A screen of crystals of space group P4mm by minimum direct gap

The question here is which of 9 crystals of space group P4mm reaches a minimum direct gap of 4.4 eV, within 0.1 eV. Candidates are calculated one after the other with PBE0, using VASP. The crystal structures had been relaxed with PBEsol before these calculations were made.

Each candidate's mean atomic mass was available from the start and is listed below.

<table>
<tr><th>candidate</th><th>mean atomic mass (u)</th></tr>
<tr><td>Sr2HfTiO6</td><td>50</td></tr>
<tr><td>YSc4GaN6</td><td>35</td></tr>
<tr><td>YSc4AlN6</td><td>32</td></tr>
<tr><td>YSc4InN6</td><td>39</td></tr>
<tr><td>NaTi2BiO6</td><td>42</td></tr>
<tr><td>ScAl2InN4</td><td>34</td></tr>
<tr><td>NaPb2BiO6</td><td>74</td></tr>
<tr><td>ZrTiSn2O6</td><td>47</td></tr>
<tr><td>ScAl2GaN4</td><td>28</td></tr>
</table>

The choice of candidates is guided by earlier results for crystals of space group P4mm. In these, a higher mean atomic mass has mostly come with a larger minimum direct gap.

The search starts with YSc4GaN6, whose minimum direct gap turns out to be 1.7 eV. The last result is too low, so a crystal with a higher mean atomic mass is next: Sr2HfTiO6, whose mean atomic mass is 50 u. It gives 5.0 eV. By a linear estimate from the last two results, the target corresponds to a mean atomic mass near 47 u. The closest remaining candidate is ZrTiSn2O6 (47 u), which yields 3.8 eV. The search ends here without a match. Judging by the results so far and by the rule that guided the search, the wanted crystal should have a mean atomic mass between 47 u and 50 u, but none of the untried candidates lies in that range. The closest result was that of Sr2HfTiO6, at 5.0 eV.